At which strain along [0001] under uniaxial stress does the volume per atom of ZrTaNb2N4 (P-6m2) reach 10.970 Å³, within 0.020 Å³? I ran PET-MAD-S 1.6 calculations in UPET to find out. For this check, the available settings are -3, -1.5, 0, +1.5 and +3 %, so the answer has to come from one of those.

Starting at -1.5 % gives 10.864 Å³.

Stretching a crystal usually gives it more volume. Given that the value is too low, +1.5 % is the sensible next setting, and it gives 11.101 Å³.

The last two runs, joined by a straight line, hit the target at roughly -0.2 %. 0 % is the nearest setting I can use, and it gives 10.978 Å³.

Close enough to the target of 10.970 Å³. Done after three runs.

All runs described above are collected in the table below, in run order.

| strain (%) | volume per atom (Å³) |
|---|---|
| -1.5 | 10.864 |
| 1.5 | 11.101 |
| 0 | 10.978 |